## The lattice parameter a of LiMgP (P-62m) as a function of share of P replaced by Te: locating the target

This part of the work searches over share of P replaced by Te for LiMgP (P-62m) until its lattice parameter a matches 6.599 Å to within 0.007 Å, using PBE calculations in the unnamed plane-wave code. We can carry out the calculations at 0, 5.56, 11.11 and 16.67 %, and at no other settings.

Starting from 0 %, we get 6.548 Å. A value that is too low from the very end of the range narrows things down to one side. Our next run therefore used 11.11 %, and it returned 6.651 Å. Following a straight line through the last two runs, the target should be near 5.5 %. At 5.56 %, the nearest setting available, we get 6.599 Å. This is close enough to the target of 6.599 Å, and we stop after three runs.